For GaS (P6_3/mmc), I look for the biaxial strain in the (0001) plane at which the minimum direct gap comes to 2.17 eV, within 0.06 eV, using HSE06@PBE in GPAW. The structures come from an earlier relaxation with PBE+D3(BJ), not with the method used here. Keep in mind that the setup allows -1.5, 0, +1.5 and +3 % and nothing else.

I start at 0 % and get 2.54 eV. The value lies above the target. To find the direction, I add a run at +3 %, which gives 1.78 eV.

A straight line through the last two results points to about +1.5 %. I run +1.5 %, the closest setting available, and it gives 2.15 eV. That result is close enough to 2.17 eV, and the search ends after three runs.